**InSb (zinc blende): strain normal to the plane against biaxial strain in the (110) plane**

For InSb (zinc blende), the strain normal to the plane depends on the biaxial strain in the (110) plane. Using LDA in VASP 6.6.1, we search for the biaxial strain in the (110) plane that gives 1.31 %, within 0.10 %. Consider only -1.6, -0.8, +0.8 and +1.6 %, since runs at any other setting are not possible here.

A first calculation at +0.8 % gives −0.62 %. The value so far is too low. Since a crystal that is stretched in a plane usually gets thinner across it, the next setting is −0.8 %. It gives 0.62 %. Drawing a straight line through the last two results puts the target near −1.69 %. The closest setting available is −1.6 %. It gives 1.25 %. The result is within the tolerance of the target value, so no further run is needed. The search took three runs.